The density is to be calculated with PBEsol in CP2K, one crystal at a time, until one of 13 crystals that contain selenium is found with a value of 5.242 g/cm³, within 0.100 g/cm³. As a guide, the mean atomic mass of each candidate, already known, is listed in the following table.

| candidate | structure | mean atomic mass (u) |
|---|---|---|
| Cr2SeS | P3m1 | 53.8 |
| Bi3SbTe5Se | Cm | 146.6 |
| WSb2Se6 | Aea2 | 100.1 |
| KInSe2 | I-42d | 78.0 |
| Sn2TeSe | R-3m | 111.0 |
| Hg3Te2Se | I-4m2 | 156.0 |
| Ge6Te3Se2S | C2/m | 84.0 |
| HfTiSe2S2 | C2 | 74.7 |
| SnPb3TeSe3 | Cm | 138.1 |
| Ba2CuTeSe6 | I4/m | 94.0 |
| CuGeTeSe | P4/mmm | 85.7 |
| HfSi3Se8 | C2/m | 74.5 |
| YCoTeSe | P3m1 | 88.6 |

Earlier results for crystals that contain selenium show that those with a higher mean atomic mass mostly have a higher density. This guides the choice of the next candidate.

We start with SnPb3TeSe3. Its density comes out as 7.553 g/cm³.

The value is too high, so the search turns to a lower mean atomic mass: Ge6Te3Se2S, at 84.0 u, gives 5.823 g/cm³.

Assuming a linear relation through the last two results, the target corresponds to a mean atomic mass of about 65.8 u. The remaining candidate closest to this is HfSi3Se8, with a mean atomic mass of 74.5 u, and it yields 5.718 g/cm³.

Since the value is too high, the next crystal should have a lower mean atomic mass. The choice is Cr2SeS, at 53.8 u, and it yields 4.107 g/cm³.

The search is concluded at this step. Given the rule that guided it and the values obtained, the mean atomic mass sought lies between 53.8 u and 74.5 u. Among the candidates that have not been tried, there is none in this range. For comparison, the closest result was that of HfSi3Se8, at 5.718 g/cm³, after four runs in total.